# Search over thickness of a film with (110) faces for the electron affinity of HgTe (zinc blende)

At which thickness of a film with (110) faces does HgTe (zinc blende) have an electron affinity of 4.27 eV? Tolerance 0.02 eV. Runs use PBEsol in the unnamed code. We can compute at 7, 9.3, 11.6 and 14 Å and at no other settings.

Run 1, at 14 Å, gives 4.54 eV. The value from the first run was too high. That run was already at an end of the available settings. So the search moves to the one side left. Next is 9.3 Å, with 4.26 eV. The result is within the tolerance. The search is finished after two runs.